This entry records the search for the biaxial strain in the (100) plane at which the volume per atom of AlCu3Ag4 (Pmm2) reaches 15.18 Å³, within 0.02 Å³. Each run is an r2SCAN calculation performed in VASP. Calculations are available only at the following settings: 0, +1, +2 and +3 %.

The first run, at +1 %, gives 15.01 Å³.

So far the result is too low. It is known that stretching a crystal usually gives it more volume. The search therefore moves to +3 %, which yields 15.34 Å³.

From the last two runs, a linear estimate puts the target at about +2.0 %. Of the settings available, +2 % lies closest, and there the result is 15.17 Å³.

The result is within the tolerance, so no further run is needed. In total, three runs were made.